# Searching among crystals of four elements for a crystal with a set formation energy

I search 9 crystals of four elements for a formation energy of −0.78 eV/atom, within 0.10 eV/atom, calculating each candidate in turn with PBEsol in VASP 6.6.1. I list below the known mean nearest-neighbour distance of the candidates, as obtained in earlier calculations.

| candidate | mean nearest-neighbour distance (Å) |
|---|---|
| Ba2NaReO6 (Fm-3m) | 2.14 |
| BaNi2Sb2O8 (R-3) | 2.01 |
| TaNb4C2N3 (P-6m2) | 2.21 |
| CaZr2PbO6 (Pmm2) | 2.11 |
| SrLi2Ta2Te7 (I4/mmm) | 2.82 |
| Ca2ScNbO6 (I4/m) | 2.07 |
| RbK3ZnP2 (R3m) | 2.84 |
| Sc2RuBiO6 (R3) | 2.06 |
| Sc2Al2InN5 (R3m) | 2.15 |

Earlier results for crystals of four elements show that those with a larger mean nearest-neighbour distance mostly have a higher formation energy. I use this to choose the next candidate.

1. My first run is for CaZr2PbO6, and the result is −2.93 eV/atom.
2. Below the target. A crystal with a larger mean nearest-neighbour distance comes next, SrLi2Ta2Te7 with 2.82 Å, giving −0.42 eV/atom.
3. The result is above the target. Next is TaNb4C2N3, with a smaller mean nearest-neighbour distance of 2.21 Å, which gives −0.94 eV/atom.

I did not find a suitable crystal. Based on the results and the guiding rule, the target of −0.78 eV/atom calls for a mean nearest-neighbour distance between 2.21 Å and 2.82 Å, and the candidates not yet computed all lie outside that range. Over three runs, the closest result was for TaNb4C2N3, with −0.94 eV/atom.